Here we search 11 crystals of space group P3m1 for a mean nearest-neighbour distance of 2.04 Å, to within 0.02 Å. Each candidate is calculated in turn with MACE-MPA-0, using MACE 0.3.16.

Here is the mean atomic mass of every candidate, which is known beforehand.

\begin{tabular}{lr}
\hline
candidate & mean atomic mass (u) \\
\hline
Hf2TiC2N & 74 \\
Zn3Te2Se & 88 \\
SiSn3C2 & 68 \\
Al3Pt4Ir & 132 \\
Si3Sn13 & 102 \\
Co3Ni4Si4 & 48 \\
ZrNbGeO6 & 39 \\
Ni2Pt2IrSi4 & 90 \\
Ga3AsP2 & 58 \\
Hf2NbSiC4 & 66 \\
MgZn4CuO6 & 37 \\
\hline
\end{tabular}

Among crystals of space group P3m1, a higher mean atomic mass has mostly gone with a larger mean nearest-neighbour distance in earlier results. That is used here to pick candidates.

1. We start with MgZn4CuO6. Its mean nearest-neighbour distance comes out at 1.99 Å.
2. That is too low, so a crystal with a higher mean atomic mass is next: ZrNbGeO6, whose mean atomic mass is 39 u. It gives 2.04 Å.

This crystal fits the target, and the search ends here.